Among 9 crystals of two elements, we look for a reflectance at 589 nm of 5.60 %, within 0.60 %. Calculations with HSE06 in VASP test the candidates one after another.

Earlier calculations give the minimum direct gap of each candidate. The table lists them.

```
candidate,structure,minimum direct gap (eV)
FeSi,P2_13,1.525
Mg2C3,Pnnm,3.546
BeS,P4_2/mnm,4.944
GaN,zinc blende,3.057
CaF2,fluorite,9.581
SiC,P3m1,3.899
SiC,zinc blende,5.768
LiO,P4_2/mnm,5.906
TeO2,P4_12_12,4.212
```

We can use a trend here. Earlier results for crystals of two elements show that the reflectance at 589 nm is mostly lower where the minimum direct gap is larger. This points to the next candidate.

1. Candidate one is CaF2. Its calculated reflectance at 589 nm is 3.05 %.
2. Too low. We move to a smaller minimum direct gap and pick LiO (5.906 eV). The result is 4.24 %.
3. Linear estimate: minimum direct gap near 1.706 eV. Of the remaining crystals, FeSi is closest (1.525 eV). The calculation gives 40.14 %.
4. By a straight line through the last two points, the target needs a minimum direct gap near 5.740 eV. SiC (zinc blende) is closest, at 5.768 eV, and gives 18.27 %.

Summary of the search: four runs in total, and no crystal found. Judging by the results and the guiding rule, the wanted minimum direct gap lies between 5.768 eV and 5.906 eV. No untried candidate has a value in this interval. Nearest was LiO, with 4.24 %.